This search finds the biaxial strain in the (0001) plane for which the mean nearest-neighbour distance of MgAl2C2 (P-3m1) equals 2.085 Å within 0.003 Å. Calculations: PBEsol, CP2K. The search is limited to -1.2, 0, +1.2 and +2.4 %. Runs at other settings are not possible.

We start at 0 %. The result is 2.107 Å.

The value so far is too high. Since stretching a crystal usually moves its atoms apart, the next setting is -1.2 %. It gives 2.086 Å.

That matches 2.085 Å within the tolerance, and the search is done.